A target volume per atom for Zr2Hf2CN3 (P3m1) and the biaxial strain in the (0001) plane that yields it

We vary the biaxial strain in the (0001) plane for Zr2Hf2CN3 (P3m1). The goal is a volume per atom of 12.79 Å³, within 0.04 Å³. The calculations use MACE-MPA-0 in MACE 0.3.16. The calculations can be done only at -1.5, 0, +1.5 and +3 %.

The first setting tried is 0 %. It yields 12.24 Å³.

So far the result is too low. Since stretching a crystal usually gives it more volume, we move to +1.5 %. The result is 12.53 Å³.

By a straight line through the last two points, the target lies at about +2.8 %. We run at +3 %, the nearest setting. This gives 12.82 Å³.

The tolerance is met. The search took three runs in total.